Question: which of 11 crystals that contain tantalum has a Debye temperature of 393.5 K, within 10.0 K? The Debye temperature is calculated for one candidate at a time with PET-MAD-S 1.6 in UPET 0.3.1. Listed below is the mean atomic mass of each candidate, known in advance.

| candidate | mean atomic mass (u) |
|---|---|
| TiTaAlRh (P4mm) | 89.68 |
| Ta2Nb3P5 (R-3m) | 79.55 |
| TaNbN (P4/nmm) | 95.95 |
| TaNb2CN2 (P3m1) | 67.80 |
| TaNbMo2 (P2/m) | 116.44 |
| TaSi2C3 (P3m1) | 45.53 |
| HfTa4C5 (C2/m) | 96.23 |
| TaNbVN3 (P-6m2) | 61.14 |
| Ta3AgPtW3 (Pmmm) | 174.66 |
| TaVW2 (Pmmm) | 149.89 |
| YTaC2 (R-3m) | 73.47 |

Among crystals that contain tantalum, a higher mean atomic mass has mostly gone with a lower Debye temperature in earlier results, and the search uses this as a guide.

TaNb2CN2 was calculated first and gives 630.4 K.

With the result too high, the search moves to TaNbMo2, whose mean atomic mass is 116.44 u, a higher value. It yields 308.2 K.

A straight line through the last two results puts the target at a mean atomic mass of about 103.56 u. Of the remaining candidates, HfTa4C5 comes nearest (96.23 u), and it gives 471.4 K.

After three runs, the search ends without a candidate. The guiding rule and the data collected place the required mean atomic mass between 96.23 u and 116.44 u, and no remaining untried candidate lies there. Closest result: HfTa4C5, with 471.4 K.